The pressure at which K2S (antifluorite) attains a given minimum direct gap

At what pressure does the minimum direct gap of K2S (antifluorite) come to 2.546 eV, within 0.040 eV? This is settled by calculations with LDA in FLEUR MaX-R8.1. The geometries come from an earlier relaxation with PBEsol. Runs could be performed at 0, 1.5, 3 and 6 GPa and at no other settings.

At 0 GPa, the first run yields 2.442 eV. The first run, at the extreme end of the available settings, gives a value below the target, so only the settings on one side remain. The next is 3 GPa, which gives 2.853 eV. The results at 0 GPa and 3 GPa bracket the target. A run at 1.5 GPa, between the two, gives 2.665 eV. Between the neighbouring settings 0 GPa and 1.5 GPa the value passes through the target of 2.546 eV, but neither result is within the tolerance. Of the two, 0 GPa comes closest, with 2.442 eV. Interpolating linearly, the target would be reached near 0.7 GPa.